**Tuning the density of Si2GeO6 (C2) through the biaxial strain in the (001) plane**

This part of the report searches for the biaxial strain in the (001) plane that gives Si2GeO6 (C2) a density of 3.42 g/cm³, within 0.01 g/cm³, based on calculations with PBEsol in VASP 6.6.1. Only the settings -4.5, -3, -1.5 and 0 % were available for the runs.

A first run was made at 0 % and gave 3.17 g/cm³. Physics gives a clear hint here: stretching a crystal usually lowers its density. With the value too low, the next setting to try was -1.5 %, and it produced 3.25 g/cm³. The last two runs give a straight line that meets the target at roughly -4.7 %, and the run at the closest available setting, -4.5 %, gives 3.42 g/cm³. That is within the tolerance, so this run concluded the search.